To find which of 11 crystals of space group Cm that contain oxygen reaches a density of 5.9 g/cm³ within 0.1 g/cm³, candidates are calculated in turn with PBE in VASP. The mean atomic mass is already known for each candidate and is listed in the following table.

| candidate | mean atomic mass (u) |
|---|---|
| TaNb3N4O4 | 48 |
| MgZn2CdO4 | 41 |
| MgZrTa2O8 | 50 |
| Ga2Cd3GeO8 | 48 |
| Mg2SiSnO6 | 29 |
| ZrHfPb2O6 | 78 |
| RbLaZrHfO6 | 59 |
| Mg2In2CdSiO8 | 39 |
| CuSn5O6 | 63 |
| LuAl2GaO6 | 39 |
| Y2VInO7 | 41 |

In earlier results for crystals of space group Cm that contain oxygen, candidates with a higher mean atomic mass have mostly had a higher density. This is used here to narrow the choice. We begin with MgZn2CdO4, for which the calculation gives 5.1 g/cm³. The value is below the target. The next candidate therefore has a higher mean atomic mass: MgZrTa2O8, at 50 u, gives 6.4 g/cm³. To bring the value down toward the target, we move to a lower mean atomic mass with TaNb3N4O4, whose mean atomic mass is 48 u. Its result is 5.9 g/cm³. Its result matches the target of 5.9 g/cm³ within the tolerance, so the search stops after three runs with this crystal.